Which of the crystals of two elements meets an effective hole mass target

Question: which of 9 crystals of two elements has an effective hole mass of 0.203 mₑ, within 0.050 mₑ? The effective hole mass is calculated for one candidate at a time with LDA in VASP. Before these calculations, each structure was relaxed with PBE. Earlier calculations give the following band gap for the candidates.

| candidate | band gap (eV) |
|---|---|
| TiO2 (Pbcn) | 2.487 |
| ZrO2 (Pbcn) | 4.154 |
| Hf3N4 (Fd-3m) | 0.779 |
| Ga2Se3 (Cc) | 0.816 |
| SnC (P6_3mc) | 0.714 |
| Si7Ge3 (Cm) | 0.430 |
| HfC (P6_3mc) | 0.574 |
| Zr3N4 (Fd-3m) | 0.498 |
| AlN (wurtzite) | 4.046 |

For crystals of two elements, band gap and effective hole mass have mostly risen together in earlier results: a larger band gap, a larger effective hole mass. Candidates are picked accordingly.

Run 1: ZrO2. Result 2.378 mₑ. The result is too high. The next candidate is Si7Ge3, with a smaller band gap of 0.430 eV. It gives 0.167 mₑ. This crystal meets the target within tolerance, found after two runs. End of search.